### Selecting among crystals that contain sulfur by longitudinal speed of sound

Which of 12 crystals that contain sulfur has a longitudinal speed of sound of 5.2 km/s, within 0.1 km/s? The longitudinal speed of sound is calculated with PET-MAD-S 1.6 in UPET, one candidate at a time.

The mean atomic mass of each candidate is already known and is listed below.

| candidate | mean atomic mass (u) |
|---|---|
| Zn4HgSe2S3 (Cm) | 71.62 |
| BeCd2SeS2 (Imm2) | 62.82 |
| MgZn2CdSe2S2 (P-42m) | 61.19 |
| CdSnTeS (P4/mmm) | 97.69 |
| Cs2Pt3S4 (Fmmm) | 108.81 |
| InSbS2O2 (Cmmm) | 55.45 |
| Pb2SeS (P3m1) | 131.36 |
| In4TeS3 (C2/m) | 85.38 |
| Hg5SeS4 (R3m) | 121.02 |
| Zn4TeSeS2 (P3m1) | 66.53 |
| Zn3CdSeS3 (Pm) | 60.46 |
| Re3MoTe4S4 (R3m) | 107.77 |

Earlier results for crystals that contain sulfur show that those with a higher mean atomic mass mostly have a lower longitudinal speed of sound. This guides the choice of the next candidate.

For the first candidate, Cs2Pt3S4, the result is 2.5 km/s. The result is too low. With a lower mean atomic mass of 55.45 u, InSbS2O2 is next and gives 5.2 km/s. That meets the tolerance. The search ends here after two runs.